I look for a mean nearest-neighbour distance of 2.877 Å, within 0.040 Å, among 13 crystals that contain tin. Each candidate is calculated separately with PBEsol in VASP 6.6.1.

Each candidate with its known mean atomic mass:

| candidate | mean atomic mass (u) |
|---|---|
| ZnSn5O6 (P-3m1) | 62.9 |
| Li3Ag3Sn2 (Pmm2) | 72.7 |
| InCu3Au3Sn5 (P3m1) | 124.2 |
| Ca2ZrSnO6 (R3m) | 38.6 |
| Si3GeSnC3 (Pmm2) | 39.0 |
| ZnCu2SnSe2S2 (C2) | 66.7 |
| LiInSn (half-Heusler) | 80.2 |
| CoCu2SnSe4 (Fmm2) | 77.6 |
| CdSnO2 (P4/mmm) | 65.8 |
| SnPbTeSe (P2/m) | 133.1 |
| SrTaSi2Sn2 (Amm2) | 93.7 |
| Si21Ge2Sn (Cm) | 35.6 |
| GeSnC4 (P3m1) | 39.9 |

Previous results for crystals that contain tin link mean atomic mass and mean nearest-neighbour distance. Those with a higher mean atomic mass mostly have a larger mean nearest-neighbour distance, and I choose on that basis.

I begin with Si21Ge2Sn and get a mean nearest-neighbour distance of 2.360 Å.

Below target. The next choice is LiInSn, with a higher mean atomic mass of 80.2 u, giving 2.893 Å.

So this is the one, and I stop here.